10 crystals of four elements are candidates. Goal: minimum direct gap 1.2 eV within 0.1 eV. The minimum direct gap of each is computed in turn with PBE in ABINIT. For each candidate, the formation energy is already available from earlier calculations. Values are listed below.

| candidate | structure | formation energy (eV/atom) |
|---|---|---|
| NaSn2BiO6 | P4mm | -1.3793 |
| RbYHf2O6 | P4/mmm | -3.1029 |
| Al2InBN4 | Cm | -0.6392 |
| SiGeSn2O8 | I-4 | -1.7009 |
| LuBe2N2Cl | P-6m2 | -1.0151 |
| Cs2Sc2SO3 | R-3m | -2.4290 |
| Cs4PdPtF12 | R-3m | -2.1611 |
| ZrHfTi2O8 | P-1 | -3.1970 |
| Cs2Al2SO3 | R-3m | -2.1861 |
| AlInCu2S4 | P-3m1 | -0.5130 |

The choice relies on earlier results for crystals of four elements: where the formation energy is higher, the minimum direct gap is mostly smaller.

First candidate: SiGeSn2O8. Its minimum direct gap is 1.4 eV. Too high. Next is LuBe2N2Cl, with the higher formation energy of -1.0151 eV/atom, giving 1.6 eV. The result for LuBe2N2Cl moved away from the target, against the rule of thumb. Formation energy is not all that counts. The search continues. A candidate with a higher formation energy should bring the value down. The next one is Al2InBN4, whose formation energy is -0.6392 eV/atom, and it gives 1.7 eV. Al2InBN4 moves the value away from the target. The rule of thumb fails here, and formation energy is not the only factor. The search continues. A candidate with a higher formation energy should bring the value down. The next one is AlInCu2S4, whose formation energy is -0.5130 eV/atom, and it gives 1.2 eV. With a target of 1.2 eV, this crystal meets the criterion, and no further crystals are needed.